**Crystals of space group P1: screening by band gap**

Which of 11 crystals of space group P1 has a band gap of 0.692 eV, within 0.100 eV? The band gap is calculated with PBEsol in VASP 6.6.1, one candidate at a time.

Earlier calculations give the volume per atom of each candidate, listed below.

```json
[
  {"candidate": "Li4AlGa3O8", "volume per atom (Å³)": 10.616},
  {"candidate": "MgZnSiGeN4", "volume per atom (Å³)": 10.987},
  {"candidate": "Fe4Sb3AsS4", "volume per atom (Å³)": 15.492},
  {"candidate": "Cd4TeSeS2", "volume per atom (Å³)": 27.801},
  {"candidate": "Ge2SnPbBi4Te10", "volume per atom (Å³)": 32.678},
  {"candidate": "MgZnCd2TeS3", "volume per atom (Å³)": 24.819},
  {"candidate": "Na4ZrSnSe6", "volume per atom (Å³)": 24.453},
  {"candidate": "KCrSbAsS7", "volume per atom (Å³)": 24.807},
  {"candidate": "InCuTeS", "volume per atom (Å³)": 24.852},
  {"candidate": "Zr3Hf3O2", "volume per atom (Å³)": 17.050},
  {"candidate": "Hf3Si6Ge3N16", "volume per atom (Å³)": 12.295}
]
```

Among crystals of space group P1, a larger volume per atom has mostly gone with a smaller band gap in earlier results. The choice of the next candidate relies on this, within crystals of space group P1 only.

The first candidate is Ge2SnPbBi4Te10, with a band gap of 0.160 eV. This is too low, so a crystal with a smaller volume per atom is next: Cd4TeSeS2, with 27.801 Å³. It gives 0.456 eV. Linear estimate: a volume per atom of about 23.913 Å³. The nearest remaining candidate, Na4ZrSnSe6 (24.453 Å³), gives 0.638 eV. With this result the crystal meets the target of 0.692 eV, after three runs in all.